The aim was to find, among 12 crystals of space group P3m1, a crystal whose minimum direct gap equals 1.1 eV to within 0.2 eV. Each candidate was calculated in turn using PBE in FLEUR MaX-R8.1. The crystal structures used in these calculations had previously been relaxed with LDA.

The candidates and their known mean atomic masses are listed in the table below.

| candidate | mean atomic mass (u) |
|---|---|
| Zn4SeS3 | 54.6 |
| MgCdSe2 | 73.7 |
| Ge3TeSeS | 76.1 |
| LaYO3 | 55.2 |
| YScO3 | 36.4 |
| MgPbSe2 | 97.4 |
| MgHgSe2 | 95.7 |
| Cd3Te2Se | 111.9 |
| Al3GaIn2N6 | 38.7 |
| Sc2Al3GaN6 | 27.1 |
| Al2InP3 | 43.6 |
| MgZnSe2 | 61.9 |

The selection relied on a trend seen in earlier results for crystals of space group P3m1, in which a higher mean atomic mass usually accompanies a smaller minimum direct gap.

The search started with LaYO3, yielding 4.4 eV.

To lower the value, a candidate with a higher mean atomic mass was selected. Cd3Te2Se, with 111.9 u, gave 0.4 eV.

Linear estimation from the two most recent results points to a mean atomic mass of about 102.0 u. Among the remaining crystals, MgPbSe2, with 97.4 u, is closest and gave 1.5 eV.

On the basis of the results obtained so far and the rule that guided the search, the sought crystal should have a mean atomic mass between 97.4 u and 111.9 u. None of the untried candidates falls within this range. The closest value found was that of MgPbSe2, at 1.5 eV.